Density of TaNbP2 (C2) as a function of share of P replaced by N

The aim is to find the share of P replaced by N at which the density of TaNbP2 (C2) reaches 10.61 g/cm³, within 0.10 g/cm³. This is determined by calculations with LDA in SIESTA. The set of admissible settings is restricted to 0, 33.3, 66.7, 83.3 and 100 %.

An initial calculation at 0 % yields 9.13 g/cm³. With the first run placed at the limit of the range and its value below the target, the choice of direction is fixed. The workflow proceeds to 33.3 %, for which the result is 9.80 g/cm³. A straight line through the last two runs reaches the target at about 74 %. The nearest available setting is 66.7 %, which gives 10.66 g/cm³. This result is within the tolerance, and the search ends after three runs.